We sought which of 15 crystals that contain antimony has a band gap of 0.597 eV, within 0.030 eV, calculating the band gap one candidate at a time with r2SCAN in VASP. Structural relaxation preceded these calculations and was done with r2SCAN+rVV10.

The table below gives the known mean atomic mass for all candidates.

| candidate | structure | mean atomic mass (u) |
|---|---|---|
| GeBi3SbSe7 | P3m1 | 114.5 |
| InSbAsP | R3m | 85.6 |
| Pb4Sb2Te2S5 | R-3m | 114.4 |
| Al2B4SbN5 | Cm | 24.1 |
| GaB5SbN5 | P3m1 | 26.3 |
| AlSbAsP | R3m | 63.7 |
| Ge2Sb4Te5Se3 | Cm | 107.7 |
| Ga4SbN3 | P3m1 | 55.3 |
| Ge2BiSbTe5 | R3m | 123.8 |
| GeBiSbTe4 | R-3m | 130.5 |
| GaBSbAs | R3m | 69.3 |
| AlB5Sb2N4 | P3m1 | 31.7 |
| GeBiSb3S7 | P3m1 | 72.6 |
| GeBiSb3Te7 | P3m1 | 128.3 |
| ScGe2SbS5 | P3m1 | 52.5 |

In earlier results for crystals that contain antimony, crystals with a higher mean atomic mass mostly had a larger band gap as well, which guides the selection here.

The search starts with GaBSbAs, which yields a band gap of 0.000 eV.

With the result below the target, we turned to GeBiSbTe4, whose mean atomic mass of 130.5 u is higher, and found 0.592 eV.

The search therefore ends with this crystal, which is the one that was sought.